## Screening of lutetium-doped crystals that contain oxygen for a chosen change in volume per atom

This section looks among 13 lutetium-doped crystals that contain oxygen for one whose change in volume per atom lies within 0.200 % of 0.913 %. Each candidate was calculated in turn with r2SCAN in VASP 6.6.1.

Earlier calculations provide the following values of the distance to the site's neighbours for the candidates.

```
candidate  crystal structure                      defect  mean distance to neighbours (Å)
ZrO2                P4_2/nmc  Lu-doped, cell of 24 atoms                            2.237
In2O3                   R-3c  Lu-doped, cell of 30 atoms                            2.234
Zr3GeO8                I-42m  Lu-doped, cell of 24 atoms                            2.175
MgO2                    Pa-3  Lu-doped, cell of 48 atoms                            2.204
Ca2SiCO6                 R32  Lu-doped, cell of 40 atoms                            2.254
SrTiO3                I4/mcm  Lu-doped, cell of 40 atoms                            2.126
NaScO2              I4_1/amd  Lu-doped, cell of 32 atoms                            2.243
SrO                rock salt  Lu-doped, cell of 32 atoms                            2.336
Ba2HfO4               I4/mmm  Lu-doped, cell of 35 atoms                            2.172
ScAl3O6                   R3  Lu-doped, cell of 40 atoms                            2.205
LaCeO2                  R-3m  Lu-doped, cell of 28 atoms                            2.313
LaY3O6                  P3m1  Lu-doped, cell of 40 atoms                            2.190
La2YAlO6                 R-3  Lu-doped, cell of 40 atoms                            2.188
```

For lutetium-doped crystals that contain oxygen, earlier results indicate that the change in volume per atom is mostly smaller where the distance to the site's neighbours is larger. I chose the candidates accordingly.

I began with Lu-doped Ca2SiCO6, which gave −0.077 %.

The value was too low. Lu-doped ScAl3O6 has a smaller distance to the site's neighbours (2.205 Å) and gave 0.891 %.

Its value matches the target of 0.913 % within the tolerance, so this is the crystal I was looking for.